**Finding the strain along [010] under uniaxial stress at which Si5Ge (C2/m) reaches a target volume per atom**

Which strain along [010] under uniaxial stress gives Si5Ge (C2/m) a volume per atom of 20.293 Å³, within 0.020 Å³? Runs with PET-OMAD-S in UPET are carried out until this is settled. Only the settings -2, -1, 0, +1 and +2 % can be used in the calculations.

We begin at 0 % and obtain 20.408 Å³.

It is known that stretching a crystal usually gives it more volume. With the present value too high, the search therefore continues with -1 %, and the result is 20.299 Å³.

This meets the target: at -1 %, the value is 20.299 Å³.